The aim is to find the biaxial strain in the (001) plane at which Mg5ZnO6 (Cmmm) has an in-plane stress of 1.432 GPa, to within 0.300 GPa. Calculations were performed with PET-OMat-S using UPET. Calculations are available only at the following settings: -1, -0.5, +0.5 and +1 %.

The search begins at +1 %, where the result is 2.639 GPa. As more stretching needs more tensile stress, and the value obtained so far was too high, the search continued with -0.5 %. The result was -1.470 GPa.

From the last two points, a linear estimate puts the target at roughly +0.56 %. The nearest setting is +0.5 %, where the result is 1.361 GPa. This value lies within the tolerance of the target, and the search stops after three runs.

For reference, every run described above is collected in the table below, in chronological order.

| strain (%) | in-plane stress (GPa) |
|---|---|
| 1 | 2.639 |
| -0.5 | -1.470 |
| 0.5 | 1.361 |